# Search over biaxial strain in the (001) plane for the target density of TiO2 (P4_2/mnm)

We looked for the biaxial strain in the (001) plane at which the density of TiO2 (P4_2/mnm) comes to 4.540 g/cm³, allowing a tolerance of 0.009 g/cm³. Each run used Buckingham in LAMMPS 22 Jul 2025. Bear in mind that we can only look at -3, -2, -1 and 0 %, since those are the settings for which runs can be done here.

At 0 %, the starting point, the result is 4.367 g/cm³. The value so far is too low. Since stretching a crystal usually lowers its density, the next setting to try is -2 %, which gives 4.484 g/cm³. A straight line through the last two runs reaches the target at about -3.0 %. The nearest available setting is -3 %, which gives 4.543 g/cm³. That is close enough to the target of 4.540 g/cm³, and the search ends.